Calculations with PET-OMAD-S in UPET determine at which pressure the lattice parameter c of AlCu2Ir (R3m) reaches 20.486 Å, to within 0.010 Å. Only the settings 0, 2.5, 5 and 7.5 GPa can be computed.

The first run, at 0 GPa, gives 20.568 Å. It is known that pressure usually shortens the lattice parameters. The value so far is too high, so the search continues with 2.5 GPa, which yields 20.480 Å. The result lies close enough to 20.486 Å, within the tolerance, and the search is complete. Exactly 20.486 Å would follow at about 2.33 GPa, by interpolation between the runs.